Biaxial strain in the (100) plane that gives W2Mo2Se5S3 (Cm) the wanted density

For W2Mo2Se5S3 (Cm), the density depends on the biaxial strain in the (100) plane. This search finds the biaxial strain in the (100) plane that gives a density of 7.74 g/cm³, within 0.02 g/cm³. The calculations are done with PET-OMat-S+D3(BJ) in UPET 0.3.1. Calculations are restricted to the settings -1, 0, +1 and +2 %.

The search starts at 0 %. The result is 7.67 g/cm³.

The current value is too low. It is known that stretching a crystal usually lowers its density. The search therefore moves to −1 %, which gives 7.78 g/cm³.

No available setting meets the tolerance. The neighbouring settings −1 % and 0 % give results on either side of 7.74 g/cm³. Of the two, −1 % comes closest, with 7.78 g/cm³. Linear interpolation places the target near −0.6 %.